**Target minimum direct gap: a search among crystals of two elements**

Which of 10 crystals of two elements has a minimum direct gap of 2.11 eV, within 0.20 eV? The minimum direct gap is calculated for one candidate at a time, with PBE+D3 in Quantum ESPRESSO 7.5. Before these calculations, the geometries were relaxed with PBE.

The mean atomic mass is already known for every candidate:

| candidate | structure | mean atomic mass (u) |
|---|---|---|
| Al2O3 | R3m | 20.39 |
| La2O3 | P6/mmm | 65.16 |
| SiO2 | C222_1 | 20.03 |
| CdTe | wurtzite | 120.00 |
| SiC | wurtzite | 20.05 |
| SiO2 | P6_422 | 20.03 |
| K2Te | antifluorite | 68.60 |
| CdTe | zinc blende | 120.00 |
| NaCl | rock salt | 29.22 |
| SiC | P3m1 | 20.05 |

Known trend for crystals of two elements: as mean atomic mass rises, minimum direct gap mostly falls. The choice of candidates follows this.

1. First: NaCl. Result: 5.02 eV.
2. That is too high. Next comes a crystal with a higher mean atomic mass: K2Te, at 68.60 u. It gives 2.18 eV.

The target was 2.11 eV. This crystal meets it. No further candidates are needed.